For WN (WC type), the biaxial strain in the (0001) plane is changed until the volume per atom is 10.304 Å³, within 0.020 Å³. All runs are done with PBE in GPAW 26.7.0. Only the values -1.2, 0, +1.2 and +2.4 % can be sampled in the calculations.

We start at +2.4 %. The result is 10.630 Å³.
The value is too high at this point. We moved to +1.2 %, since stretching a crystal usually gives it more volume. The new value is 10.472 Å³.
A linear estimate from the last two runs puts the target near -0.1 %. The closest setting is 0 %. It gives 10.318 Å³.
This meets the target of 10.304 Å³ within the tolerance. The search ends.